Search over biaxial strain in the (001) plane for a target volume per atom in TiVSi4 (F222)

At what biaxial strain in the (001) plane does the volume per atom of TiVSi4 (F222) come to 13.4 Å³, within 0.1 Å³? To answer this, we ran calculations with PBEsol in Quantum ESPRESSO 7.5 at a sequence of settings. The calculations could only be carried out at -3, -1.5, 0, +1.5 and +3 %, so the answer has to be read from these settings.

We began at 0 % and obtained 13.1 Å³. Since stretching a crystal usually gives it more volume, and the value found so far was too low, the search shifted to +3 %, where the result was 13.7 Å³.

The last two runs, joined by a straight line, point to about +1.5 %. At +1.5 %, the nearest setting we could use, the calculation gave 13.4 Å³. That is close enough to the target of 13.4 Å³, and no further runs were needed.